Candidates are calculated one after another until one has a band gap of 1.517 eV, within 0.200 eV. The pool holds 12 crystals that contain hafnium. The method is r2SCAN in VASP. These calculations start from structures relaxed with PBE. The mean atomic mass of each candidate is already known. The table lists it.

| candidate | structure | mean atomic mass (u) |
|---|---|---|
| LiZrHfBiO6 | I-4 | 58 |
| HfTiSi2O8 | Cmmm | 34 |
| Hf2SiGeO8 | C2/m | 49 |
| Zr3HfO8 | Amm2 | 48 |
| Hf3Pt2Si3 | Cmcm | 126 |
| HfTeO4 | Cmmm | 62 |
| HfSi2SnO8 | Pmmm | 40 |
| MgHfO3 | R-3 | 50 |
| Hf3Al2Pb3C2 | P-4m2 | 124 |
| ZrHf2C3 | Cmcm | 81 |
| Zr2HfTiN4 | Imma | 58 |
| Hf4C3N | Pm-3m | 96 |

Earlier results for crystals that contain hafnium show a trend. Those with a higher mean atomic mass mostly have a smaller band gap. This guides the choice of candidate. Candidate one is LiZrHfBiO6. The calculated value is 2.619 eV. The value is too high. The search moves to a higher mean atomic mass. For ZrHf2C3, with 81 u, the result is 0.000 eV. If the last two results are joined by a straight line, the target corresponds to a mean atomic mass of roughly 68 u. Among those not yet calculated, HfTeO4 (62 u) is nearest, and the result is 1.562 eV. This crystal meets the target of 1.517 eV. The search ends here.